Selecting from crystals of space group P4/mmm that contain oxygen by degree of spin polarisation near the Fermi level

Target: a degree of spin polarisation near the Fermi level of 12.0 % ± 2.0 %, sought among 9 crystals of space group P4/mmm that contain oxygen. Each candidate is a separate LDA calculation in FLEUR. Before these calculations, all geometries had been optimised using PBE.

Known values of mean atomic mass for all candidates:

| candidate | mean atomic mass (u) |
|---|---|
| SrCaFe2O6 | 33.5 |
| SrCaRu2O6 | 42.6 |
| Ca2NbFeO6 | 32.5 |
| CdCoO2 | 50.8 |
| SrFeCO2 | 37.5 |
| Ca2NbVO6 | 32.0 |
| Mn2ZnCdO4 | 44.0 |
| Ca2NbMnO6 | 32.4 |
| MnCdO2 | 49.8 |

For crystals of space group P4/mmm that contain oxygen, earlier results link a higher mean atomic mass to a higher degree of spin polarisation near the Fermi level in most cases, so candidates were chosen with this in mind.

First candidate: MnCdO2, 64.7 %.

Too high. Moving to a lower mean atomic mass, the search takes SrFeCO2, at 37.5 u, which returns 8.8 %.

The value is below the target, so SrCaRu2O6 is chosen for its higher mean atomic mass of 42.6 u. Its result is 11.9 %.

The result lies within the tolerance, which makes this the crystal being looked for.